To locate the pressure at which LiCuO2 (C2/m) attains a maximum zone-centre phonon frequency without LO shift of 646.89 cm⁻¹ within 1.00 cm⁻¹, we performed PBEsol calculations in VASP 6.6.1 at several settings. The setup permits computations at 0, 2.5, 5 and 10 GPa, and no further settings are included in the series.

Starting at 10 GPa, we obtain 661.99 cm⁻¹. With the first run placed at the outermost setting and its result above the target, every remaining candidate lies on one side. The next step is 2.5 GPa, and it gives 647.43 cm⁻¹. The run at 2.5 GPa gives 647.43 cm⁻¹, which is within the tolerance, so the search is complete after two runs.